Among 13 crystals of three elements, we want one with a Debye temperature of 502 K, accepting a deviation of up to 10 K. The candidates are run one by one with MACE-MPA-0 in MACE. Previous calculations supply the mean nearest-neighbour distance of each candidate. They are summarised in the following table.

| candidate | mean nearest-neighbour distance (Å) |
|---|---|
| Pd2SiGe (P2_1/m) | 2.4801 |
| Fe2CoNi (P3m1) | 2.5266 |
| CoCuMo6 (Pm-3) | 2.5113 |
| Ti2PdPt (Pmm2) | 2.7386 |
| Fe3Co2Ni7 (Pmm2) | 2.5002 |
| Ni2PdPt (P4/mmm) | 2.6301 |
| SrMgS2 (P4/mmm) | 2.8622 |
| Sr3Pt2O7 (C2/m) | 2.1468 |
| Na3LiI4 (P-43m) | 2.9374 |
| MgGeO3 (Cm) | 1.8515 |
| Fe2Ni2N (P4/mmm) | 2.0243 |
| Sn2SeO3 (R-3m) | 2.2361 |
| TaRuO4 (P2_1/c) | 2.0323 |

Earlier results for crystals of three elements show that those with a larger mean nearest-neighbour distance mostly have a lower Debye temperature. We use this to guide the choice of candidates.

We started with Fe2CoNi, which gives 361 K. Too low. We therefore moved to a smaller mean nearest-neighbour distance and took TaRuO4, with 2.0323 Å. It yields 482 K. Drawing a straight line through the last two results, we expect the target at a mean nearest-neighbour distance of roughly 1.9506 Å. Fe2Ni2N, with 2.0243 Å, is the nearest remaining candidate and gives 511 K. That matches the target of 502 K within the tolerance, and the search ends after three runs.